The question addressed is at which pressure the volume per atom of CoIrRu2Si8 (R3m) comes to 13.533 Å³, within 0.050 Å³. It is answered with PET-MAD-S 1.6 calculations in UPET. Runs are restricted to 0, 3, 6 and 12 GPa.

The first run, at 0 GPa, gives 14.465 Å³. Because pressure lowers the volume per atom, and the value so far is too high, the search was moved to 3 GPa. A value of 14.204 Å³ was found. A straight line through the last two runs reaches the target at about 10.7 GPa. The nearest available setting, 12 GPa, gives 13.561 Å³. This lies within the tolerance of the target, and the search is stopped here.